Which of 13 crystals of space group P4/mmm reaches a net spin moment per atom of 1.67 μB, within 0.07 μB? We answer by computing candidates in turn with PBEsol in Quantum ESPRESSO 7.5. The following table lists the density of states near the Fermi level of every candidate from earlier calculations.

\begin{tabular}{lr}
\hline
candidate & DOS within 0.2 eV of the Fermi level (states/eV per atom) \\
\hline
MnFe3 & 1.02 \\
FeCo2Pt & 0.99 \\
La2NiSnO6 & 0.16 \\
Sr2HfCrO6 & 0.38 \\
KLaCo2O6 & 0.65 \\
FePd3 & 0.78 \\
BaMnAu2 & 0.65 \\
Li2HfVO4 & 0.26 \\
Ca2Ir2O5 & 0.64 \\
NbFeSn2O6 & 0.32 \\
CoCu3 & 0.72 \\
Mn3NiAs & 0.80 \\
MnNi6Pt & 1.46 \\
\hline
\end{tabular}

The choice of candidates follows a trend in earlier results for crystals of space group P4/mmm. There, a higher density of states near the Fermi level mostly comes with a larger net spin moment per atom.

We compute La2NiSnO6 first and obtain 0.06 μB. The result undershoots. A higher density of states near the Fermi level should help, so we take FeCo2Pt (0.99 states/eV per atom). It returns 1.63 μB. This crystal is therefore the one sought, and the search ends.